At which pressure does the lattice parameter c of Si11Sn (Cm) reach 12.8261 Å, within 0.0200 Å? I ran r2SCAN calculations in VASP 6.6.1 to find out. Calculations were possible at 0, 2, 4, 6 and 8 GPa, and at no other settings.

Run 1 at 0 GPa comes out at 13.0708 Å.

The value so far is too high. Since pressure usually shortens the lattice parameters, the next run goes to 2 GPa, which gives 12.9459 Å.

A straight line through the last two runs reaches the target at about 3.9 GPa. The nearest available setting is 4 GPa, which gives 12.8341 Å.

Close enough to the target of 12.8261 Å. Done after three runs.